Among 10 films with (110) faces that contain palladium, a crystal with a net spin moment per atom of 1.428 μB within 0.020 μB is sought. The net spin moment per atom is calculated for one candidate at a time, with PBE in FLEUR. All structures had previously been relaxed using PBEsol. Earlier calculations give the density of states near the Fermi level of every candidate, as listed in the following table.

| candidate | crystal structure | film | DOS within 0.2 eV of the Fermi level (states/eV per atom) |
|---|---|---|---|
| FePd(110) | P4/mmm | 9.4 Å | 0.870 |
| FePdRh2(110) | – | 8 Å, Fe at the surface | 1.339 |
| Fe2PdPt(110) | Pmmm | 8.7 Å | 0.897 |
| Co2Pd(110) | – | 7 Å, Pd at the surface | 1.061 |
| Co4PdIr(110) | – | 7 Å, Ir at the surface | 1.241 |
| Co4CuPd(110) | – | 7 Å, Cu at the surface | 0.911 |
| MnCoNiPd(110) | Pmm2 | 8.5 Å | 0.926 |
| NiPd(110) | P4/mmm | 11.3 Å | 1.552 |
| Co4AgPd(110) | – | 7 Å, Ag at the surface | 0.876 |
| Mn2NiPd(110) | – | 8 Å, Mn at the surface | 0.555 |

A trend is known from earlier results for films with (110) faces that contain palladium: a higher density of states near the Fermi level mostly goes with a smaller net spin moment per atom. It is applied here to guide the choice.

The net spin moment per atom of NiPd(110), taken first, comes out as 0.554 μB.

With the result too low, MnCoNiPd(110) is calculated next, as its density of states near the Fermi level of 0.926 states/eV per atom is lower. The value obtained is 1.613 μB.

The last two results, joined by a straight line, point to a density of states near the Fermi level of about 1.035 states/eV per atom. The candidate Co2Pd(110), with 1.061 states/eV per atom, lies closest and gives 1.316 μB.

In total, three runs were made. According to the results and the rule of the search, the density of states near the Fermi level of the wanted crystal should lie between 0.926 states/eV per atom and 1.061 states/eV per atom. Since no untried candidate has a value in that range, the search is stopped. The nearest result was that of Co2Pd(110), 1.316 μB.